Question: at what biaxial strain in the (0001) plane does the density of GeSn2Te2Se (P3m1) reach 6.366 g/cm³, within 0.004 g/cm³? I answered this with PBEsol calculations in VASP 6.6.1. There are no runs outside -0.5, 0, +0.5 and +1 %, so intermediate settings cannot be checked.

I began at 0 % and got 6.392 g/cm³. The last value is too high, and stretching a crystal usually lowers its density. The next setting is therefore +0.5 %, with a result of 6.364 g/cm³.

This meets the target within the tolerance. Total: two runs. The exact value 6.366 g/cm³ lies at about +0.464 %, by interpolation between runs.